**Screening crystals of space group P2_1 that contain sulfur by band gap**

Which of these 8 crystals of space group P2_1 that contain sulfur has a band gap of 1.77 eV, to within 0.07 eV? We find out by calculating candidates one after another with PBE in GPAW.

Here is the volume per atom of each candidate, taken from earlier calculations:

```
candidate	volume per atom (Å³)
ZrTiS4	19.4
Hf2S3O	19.1
SiGeS4	25.4
LiAgGeS3	21.9
KAgGeS3	26.7
CoAuAs2S2	17.4
NaAgGeS3	24.5
Ni2TeCS2	15.8
```

Earlier work on crystals of space group P2_1 that contain sulfur gives a useful rule of thumb: larger volume per atom, mostly larger band gap. That is what steers the next pick.

Our first run is on Ni2TeCS2, which gives 0.00 eV. Too low. Next is SiGeS4, whose volume per atom is larger at 25.4 Å³, and it gives 1.81 eV. This crystal fits the requirement, which wraps up the search after two runs.